**A crystal with a target maximum zone-centre phonon frequency without LO shift among crystals that contain arsenic**

Here the goal is a maximum zone-centre phonon frequency without LO shift of 1667.79 cm⁻¹, to within 10.00 cm⁻¹, among 10 crystals that contain arsenic. I did the calculations one by one with PET-MAD-S 1.6+D3(BJ) in UPET 0.3.1.

The table below lists the volume per atom of every candidate, as known from earlier calculations.

| candidate | structure | volume per atom (Å³) |
|---|---|---|
| TaGaAs2Br2 | Pm | 23.40 |
| AlIn2As3 | P3m1 | 26.11 |
| AlGa3In3As7 | R3m | 24.84 |
| In6BAs7 | R3m | 25.96 |
| Al2B4AsN5 | Amm2 | 13.05 |
| ZnCdAsBr | R3m | 28.03 |
| ScAl2Ga3As6 | P3m1 | 23.41 |
| MoAsF | R3m | 16.23 |
| SnPbAsP | R3m | 32.83 |
| Al4SbAs3 | R3m | 24.12 |

I chose the next candidate using a trend from earlier results: for crystals that contain arsenic, a larger volume per atom mostly means a lower maximum zone-centre phonon frequency without LO shift. The first candidate is AlIn2As3, and its maximum zone-centre phonon frequency without LO shift comes out as 364.95 cm⁻¹. That is too low. The next candidate has a smaller volume per atom. It is Al2B4AsN5, at 13.05 Å³, and it gives 1673.75 cm⁻¹. So this crystal is the answer, after two runs.